## Which biaxial strain in the (001) plane gives NiCu5 (C2/m) the volume per atom we want?

Calculations with PBEsol, run in Quantum ESPRESSO 7.5, are used here to find the biaxial strain in the (001) plane that brings the volume per atom of NiCu5 (C2/m) to 11.351 Å³ within 0.030 Å³. The search is confined to -2, -1, 0, +1 and +2 %, as these are the only settings at which runs can be made.

To begin with, a calculation at 0 % yields 11.073 Å³. The result so far is too low, and physics points the way: stretching a crystal usually gives it more volume. Moving accordingly to +2 % gives 11.359 Å³. That is within the tolerance, so the search ends after two runs.